### Setting the density of Rh3Ru7 (P3m1) by biaxial strain in the (10-10) plane

At what biaxial strain in the (10-10) plane does the density of Rh3Ru7 (P3m1) reach 12.28 g/cm³, within 0.02 g/cm³? Calculations with PET-MAD-S 1.6 in UPET answer this. Runs are possible only at 0, +1, +2 and +3 %.

The first setting tried is 0 %. It yields 12.43 g/cm³. The result is too high, and stretching a crystal usually lowers its density. So +1 % is the next setting. It yields 12.27 g/cm³. Close enough to the target of 12.28 g/cm³. The search ends after two runs. For exactly 12.28 g/cm³, interpolation suggests about +0.94 %.